# Locating a target band gap for SnO2 (P4_2/mnm) by scanning the biaxial strain in the (001) plane

For SnO2 (P4_2/mnm), the biaxial strain in the (001) plane giving a band gap of 0.541 eV within 0.020 eV is sought through PBE calculations in GPAW. Runs are available at -2, -1, 0, +1 and +2 % and at no intermediate values.

The first run, at +1 %, gives 0.604 eV. The value exceeds the target. Since a single run gives no direction, we try -1 % next, obtaining 0.757 eV. A straight line through the last two runs reaches the target near +1.8 %. The nearest available setting, +2 %, gives 0.543 eV. This lies within the tolerance of the target, so the search ends after three runs.